Target: a work function of 5.32 eV, within 0.03 eV, among 11 sheets that contain molybdenum. Each candidate is calculated in turn using PBE+D3(BJ) in GPAW.

Below is the mean nearest-neighbour distance of each candidate, taken from earlier calculations.

| candidate | form | mean nearest-neighbour distance (Å) |
|---|---|---|
| Nb3MoS8 | 2 layers | 2.438 |
| NbWMo2S8 | single layer | 2.410 |
| NbMoSe4 | 2 layers | 2.548 |
| TaMoSe4 | 2 layers | 2.554 |
| ZrMoS4 | single layer | 2.450 |
| NbMo2S6 | single layer | 2.414 |
| TaMoS4 | single layer | 2.427 |
| TiMoS4 | 2 layers | 2.401 |
| WMoTe2S2 | single layer | 2.529 |
| MoSnSe3S | 2 layers | 2.525 |
| NbMoS4 | 2 layers | 2.418 |

Earlier results suggest that, within sheets that contain molybdenum, the work function is mostly smaller where the mean nearest-neighbour distance is larger. This informs the next choice. The first candidate is WMoTe2S2, with a work function of 4.78 eV. That is too low. The next candidate has a smaller mean nearest-neighbour distance: Nb3MoS8 (2.438 Å), which gives 6.13 eV. The last result is too high, so a crystal with a larger mean nearest-neighbour distance comes next: MoSnSe3S, at 2.525 Å. It gives 5.34 eV. Close enough to 5.32 eV, so this crystal is the one looked for.